**Finding the biaxial strain in the (0001) plane that gives GaInAsP (P3m1) the density we want**

To find the biaxial strain in the (0001) plane at which the density of GaInAsP (P3m1) comes to 4.93 g/cm³ (within 0.01 g/cm³), I did a series of MACE-MPA-0 calculations with MACE. For the setting itself, the options are limited to -2.4, -1.6, -0.8 and 0 %.

At 0 %, the first result was 4.76 g/cm³.

With the current value too low, and given that stretching a crystal usually lowers its density, the sensible next step was −0.8 %. It produced 4.82 g/cm³.

Going by a straight line through the last two points, about −2.27 % should hit the target. The nearest setting, −2.4 %, gave 4.93 g/cm³.

This lands close enough to the target of 4.93 g/cm³, and the search ended after three runs.